# Step by step: reaching a chosen density of states near the Fermi level in TaMoN (P4/nmm) by changing the thickness of a film with (110) faces

Here we search for the thickness of a film with (110) faces that gives TaMoN (P4/nmm) a density of states near the Fermi level of 0.388 states/eV per atom, with a tolerance of 0.010 states/eV per atom, by running PBEsol calculations in SIESTA. The geometry of each crystal comes from an earlier relaxation with r2SCAN, a separate method. Runs are available at 4.3, 6.5, 8.7 and 10.8 Å and at no other settings.

The first run, at 6.5 Å, gives 0.563 states/eV per atom. The value is above the target, but a single run does not show the direction. A second run at 10.8 Å gives 0.384 states/eV per atom. This is within the tolerance of the target, so the search ends here after two runs.